Finding the share of Sb replaced by As that gives SiSb2O7 (P6_3/m) the wanted lattice parameter a

The target is a lattice parameter a of 5.016 Å for SiSb2O7 (P6_3/m), within 0.010 Å. I varied the share of Sb replaced by As and calculated each setting with PBE in VASP 6.6.1. At the moment the only settings I can compute are 0, 25, 50, 75 and 100 %.

I started at 100 %. That gives 4.927 Å. My first run sat at the very end of the available settings. Its value came out too low. So the search can only move in one direction. I ran 75 % next. The result is 4.974 Å.

Drawing a straight line through the last two points puts the target near 53 %. The nearest setting I can use is 50 %. It gives 5.023 Å. That result meets the target within the tolerance. No further runs are needed.